This search looked for the share of Ga replaced by Al that brought the effective electron mass of GaN (wurtzite) to 0.290 mₑ, with a tolerance of 0.004 mₑ, using PBEsol in GPAW 26.7.0. The workflow allowed runs at 0, 16.7, 50, 83.3 and 100 % and at no other settings.

At 100 %, the first run gave 0.296 mₑ. A value that was too high came from the first run, which had used the setting at the end of the range. The search therefore continued with 50 % on the only side left, and this run gave 0.245 mₑ. Since the target fell between the values at 50 % and 100 %, 83.3 % was chosen next. It gave 0.287 mₑ. The tolerance was met at this point, and the search ended.

The runs are tabulated below in the order in which they were performed.

```
share replaced (%),electron mass (mₑ)
100,0.296
50,0.245
83.3,0.287
```